Which of 11 crystals with the zinc-blende structure has a band gap of 2.475 eV, within 0.060 eV? The band gap is calculated one candidate at a time with MGGAC in VASP. The geometries used here come from a prior r2SCAN relaxation. For each candidate, the mean atomic mass is known in advance. The values are:

| candidate | mean atomic mass (u) |
|---|---|
| InAs | 94.9 |
| InP | 72.9 |
| InSb | 118.3 |
| GaAs | 72.3 |
| GaN | 41.9 |
| SiC | 20.0 |
| BeTe | 68.3 |
| GaSb | 95.7 |
| InBi | 161.9 |
| AlP | 29.0 |
| CdTe | 120.0 |

Earlier results for crystals with the zinc-blende structure show that those with a higher mean atomic mass mostly have a smaller band gap. This guides the choice. A first calculation on GaAs gives 2.047 eV. This is too low. A crystal with a lower mean atomic mass is next: GaN, with 41.9 u. It gives 2.462 eV. That is within the tolerance, so this crystal is the one sought. The search took two runs.